The lattice parameter b of BaGeO3 (P2_12_12_1) is to be brought to 5.592 Å, within 0.006 Å, by choosing the share of Ge replaced by Si. Calculations use PBEsol in Quantum ESPRESSO 7.5. Only the settings 0, 25, 50, 75 and 100 % are available for calculation.

A first calculation at 50 % gives 5.643 Å. The value lies too high. To find which way to go, the next run is at 100 %, and it gives 5.581 Å.

The target is bracketed by the runs at 50 % and 100 %. The run at 75 % yields 5.611 Å. The settings 75 % and 100 % are neighbours among those available. The target of 5.592 Å lies between their results. Neither result is within the tolerance. The closer one comes from 100 %, with 5.581 Å. A straight line between the two results reaches the target at about 91 %.

The table below summarizes the runs described above in their original sequence.

```json
[
  {"share replaced (%)": 50, "b (Å)": 5.643},
  {"share replaced (%)": 100, "b (Å)": 5.581},
  {"share replaced (%)": 75, "b (Å)": 5.611}
]
```